# Among crystals that contain sulfur, a crystal with the right band gap

Which of 13 crystals that contain sulfur has a band gap of 2.13 eV, within 0.08 eV? To find out, the band gap is calculated with PBEsol+D3 in GPAW, one candidate at a time. For every candidate, the mean atomic mass is known in advance and given in the following table.

```
candidate  structure  mean atomic mass (u)
LiAlS2         P-4m2                    25
CdS           P6_3mc                    72
SO3             R-3c                    20
In4Se3S         P3m1                    91
AgGaS2         I-42d                    60
MgCdS2         P-4m2                    50
Na3PS4         I-43m                    29
CdZnS2          P3m1                    60
GaIn5Se5S       P3m1                    89
Mg4Te2SeS      P-42m                    58
MgZn2S3         P3m1                    42
ZnAl2S4       spinel                    35
MgS        rock salt                    28
```

The choice is guided by a trend seen in earlier results for crystals that contain sulfur: those with a higher mean atomic mass mostly have a smaller band gap.

The first candidate is ZnAl2S4, and its band gap comes out at 2.35 eV.

The value lies above the target. A higher mean atomic mass is needed, and MgZn2S3, with 42 u, gives 2.33 eV.

Being too high, the result points towards a higher mean atomic mass, so MgCdS2 is tried next. Its mean atomic mass is 50 u, and it yields 2.10 eV.

This is within the tolerance of the target value, so this crystal is the answer.